Calculations with PBE, performed in GPAW, are used to determine the thickness of a film with (110) faces at which AlP (zinc blende) attains a surface energy of 0.900 J/m², within 0.001 J/m². Calculations can be carried out only at the following settings: 3.9, 7.7, 11.6 and 15.5 Å.

The first run, at 11.6 Å, gives 0.897 J/m². Since the value is too low and its dependence on the setting is not yet known, a further run is made at 15.5 Å. It gives 0.900 J/m². As this is within the tolerance of the target value, no further runs were made. The search required two runs.